**Matching a target band gap within crystals that contain aluminium**

I search 13 crystals that contain aluminium for a band gap of 2.806 eV, within 0.100 eV, calculating each candidate in turn with PBE+D3(BJ) in GPAW.

The formation energy of each candidate is known from earlier calculations and is listed below.

| candidate | formation energy (eV/atom) |
|---|---|
| YAlO3 (P3m1) | -3.0598 |
| AlAgNCl (R3m) | 0.1982 |
| AlCuH4 (Cmmm) | 0.1242 |
| AlBiO3 (cubic perovskite) | -2.0773 |
| Al5Ga3Te3Se3S2 (Pm) | -0.5355 |
| VAlS4 (P2/m) | -0.8794 |
| Al2PN (Amm2) | -0.4366 |
| AlCuBr4 (C2/m) | -0.9430 |
| AlInPCl (R3m) | -0.5587 |
| AlGa3Sb2P2 (Amm2) | -0.2100 |
| AlAgSeO (Pmm2) | -0.7194 |
| Al4AsPN2 (Imm2) | 0.3343 |
| Al2SbPO8 (P222) | -1.8762 |

The choice follows what earlier results show for crystals that contain aluminium, namely that the band gap tends to fall as the formation energy rises.

My first run is for AlInPCl, and the result is 0.464 eV. Too low, so I move to a lower formation energy and pick YAlO3 (-3.0598 eV/atom). The result is 2.860 eV. This crystal meets the target, and I end the search.